Starting from 10 crystals that contain germanium, candidates were calculated one by one with HSE06 in the unnamed code to find one with a band gap of 6.92 eV, within 0.10 eV.

The mean nearest-neighbour distance of each candidate was known from earlier calculations and is listed below.

\begin{tabular}{lrr}
\hline
candidate & structure & mean nearest-neighbour distance (Å) \\
\hline
SrIrGe3 & I4mm & 2.60 \\
Ti3TaGe2 & I4mm & 2.63 \\
GeSnO4 & I4\_1md & 1.90 \\
SrCuGe3 & Fmm2 & 2.65 \\
SiGe & Iba2 & 2.37 \\
Hf2SiGeO8 & I-4m2 & 1.75 \\
Cu2HgGeTe4 & I-42m & 2.62 \\
Ru4Si3Ge & R3 & 2.38 \\
Ti6Si2Ge & P-62m & 2.58 \\
In2GeTe & I-42d & 2.70 \\
\hline
\end{tabular}

In earlier results for crystals that contain germanium, those with a larger mean nearest-neighbour distance mostly had a smaller band gap, and this trend guided the search. The first calculation, for Ru4Si3Ge, gave a band gap of 0.69 eV. Being too low, this pointed to a crystal with a smaller mean nearest-neighbour distance. The choice was Hf2SiGeO8, with 1.75 Å, and it gave 6.89 eV. The value was within the tolerance, so this crystal was taken as the result of the search.